Adjusting the pressure to reach a required density of Ni2Ge (P6_3/mmc)

At which pressure does the density of Ni2Ge (P6_3/mmc) come to 9.72 g/cm³, within 0.04 g/cm³? This was determined from r2SCAN calculations in VASP. Calculations can be carried out at 0, 5, 10, 15 and 20 GPa only.

At 0 GPa, a value of 9.13 g/cm³ is obtained. The value so far is too low. Since pressure raises the density, the next run uses 5 GPa, which gives 9.36 g/cm³. A straight line through the last two runs reaches the target at about 12.8 GPa. The nearest available setting is 15 GPa, which gives 9.75 g/cm³. The result is close enough to the target of 9.72 g/cm³, and three runs were needed in total.